Which of 9 crystals that contain hafnium has a volume per atom of 24.62 Å³, within 0.60 Å³? We calculate the volume per atom candidate by candidate with r2SCAN+rVV10 in the unnamed code.

The mean atomic mass is already known for every candidate. The table lists it:

| candidate | mean atomic mass (u) |
|---|---|
| HfSiSn2O8 (Cmmm) | 48 |
| Hf3Te5Se (R3) | 139 |
| SrHf2PbO6 (Imm2) | 75 |
| ZrHf2Se5S (P3m1) | 97 |
| SrSc2HfO6 (Imm2) | 45 |
| HfPb3O8 (Immm) | 77 |
| Hf2SeS3 (P3m1) | 89 |
| HfWTe2Se2 (P3m1) | 129 |
| HfO2 (Pnma) | 70 |

Earlier results for crystals that contain hafnium show that those with a higher mean atomic mass mostly have a larger volume per atom. This guides the choice of the next candidate.

For HfSiSn2O8, the first candidate, we obtain a volume per atom of 10.96 Å³. Too low. Next comes ZrHf2Se5S, with a higher mean atomic mass of 97 u. We obtain 24.86 Å³. This crystal matches the target of 24.62 Å³, and the search stops after two runs.